The mean nearest-neighbour distance of YScGaN3 (Cm) as a function of biaxial strain in the (001) plane

At what biaxial strain in the (001) plane does the mean nearest-neighbour distance of YScGaN3 (Cm) reach 2.1450 Å within 0.0009 Å? Runs with PET-OMAD-S in UPET settle this. Calculations are available only at -3, -2, -1 and 0 %, so the answer must be chosen from these settings.

The search begins at 0 % with a value of 2.1511 Å. It is known that stretching a crystal usually moves its atoms apart. The present value is too high, so the search moves to −1 % and obtains 2.1452 Å. The target of 2.1450 Å is thereby reached within the tolerance, after two runs in total.